We look among 10 single layers for an ionisation energy of 5.9 eV, within 0.1 eV. The ionisation energy is computed for a single candidate at a time, using PBE+D4 in CP2K 2026.2. The crystal structures were relaxed beforehand with a different method, PBE+D3(BJ). For each candidate, the band gap comes from earlier calculations. They are listed here.

<table>
<tr><th>candidate</th><th>band gap (eV)</th></tr>
<tr><td>Sb2TeSe2</td><td>0.830</td></tr>
<tr><td>As4Se3S3</td><td>0.863</td></tr>
<tr><td>MgZnBr4</td><td>3.510</td></tr>
<tr><td>Tl2O</td><td>0.889</td></tr>
<tr><td>AlCl3</td><td>5.474</td></tr>
<tr><td>CdSbSe3</td><td>0.911</td></tr>
<tr><td>GaSe</td><td>2.003</td></tr>
<tr><td>CuCl2</td><td>1.044</td></tr>
<tr><td>In2Cd2O5</td><td>0.916</td></tr>
<tr><td>Bi2Te3</td><td>0.976</td></tr>
</table>

The choice follows a trend seen in earlier results for single layers. In these crystals, the ionisation energy mostly rises with the band gap. A larger band gap usually means a higher ionisation energy. The search begins with As4Se3S3. The calculation gives 5.3 eV. Too low. GaSe has a larger band gap, namely 2.003 eV, so it comes next. It gives 5.9 eV. The result is within the tolerance of the target value. This crystal is the answer.